At which pressure does the lattice parameter c of Al2Ga (C2/c) come to 4.71 Å, within 0.01 Å? We answered this with PBEsol calculations in GPAW. Only 4, 8, 12 and 16 GPa are available as settings for the runs.

The first run, at 4 GPa, gives 4.87 Å. It is known that pressure usually shortens the lattice parameters. The result so far was too high, so the next setting was 8 GPa. This gave 4.81 Å. A straight line through the last two runs points to about 14.7 GPa. The run at 16 GPa, the nearest setting, gives 4.71 Å. The result is close enough to 4.71 Å, so no further runs were needed.